Let's find which biaxial strain in the (100) plane brings the volume per atom of AlB3N4 (P-4m2) to 6.72 Å³, within 0.01 Å³. The calculations use PBE+D3(BJ) in VASP. Runs exist for -2.25, -1.5, -0.75 and 0 %. Those are the only settings we can pick from.

So first we try 0 %. That gives 6.90 Å³.
The value so far is too high. We know that stretching a crystal usually gives it more volume, so the next setting should lie on the side that corrects this. That points to -0.75 %, which gives 6.81 Å³.
Using a straight line through the two latest runs, we'd expect the target at about -1.50 %. We run the nearest setting, -1.5 %, and get 6.72 Å³.
Since this is within the tolerance of the target value, there is no need for another run.